# Si (diamond): setting the mean nearest-neighbour distance by way of the share of Si replaced by Sn

The question here is at which share of Si replaced by Sn the mean nearest-neighbour distance of Si (diamond) reaches 2.703 Å, within 0.020 Å, and we answer it with PBE calculations in the unnamed plane-wave code. We're limited here, because the only settings available for a run are 0, 12.5, 62.5, 75 and 100 %.

Beginning at 0 %, the result is 2.369 Å. An extreme setting was tried first, and its value is too low. The search therefore moves to the remaining side, starting with 12.5 %, which yields 2.413 Å. Following a straight line through the last two results lands us near 95 %. Running at the closest setting, 100 %, we get 2.882 Å. The linear estimate from the last two runs is about 67 %. We take 62.5 %, as close as we can get, which gives 2.675 Å. So the target lies between the results at 62.5 % and 100 %, and the next run goes at 75 %, in between. It gives 2.716 Å. So we have hit the target of 2.703 Å within the tolerance, and it took five runs in total.